## Which thickness of a film with (100) faces gives WP2 (C2/m) the mean nearest-neighbour distance we want?

I want the mean nearest-neighbour distance of WP2 (C2/m) to come to 2.421 Å, within 0.001 Å, and I search for the thickness of a film with (100) faces that achieves this with PBEsol calculations in Quantum ESPRESSO. Keep in mind that the calculations cover just 3.7, 7.4, 11.1 and 14.8 Å. Values in between were not computed.

I begin with 7.4 Å, which yields 2.411 Å.

Too low, but from one point I do not know which way to move. A second run at 11.1 Å gives 2.401 Å.

The result moved the wrong way, so I turn around and run at 3.7 Å. I get 2.421 Å.

That is close enough to 2.421 Å, and the search ends.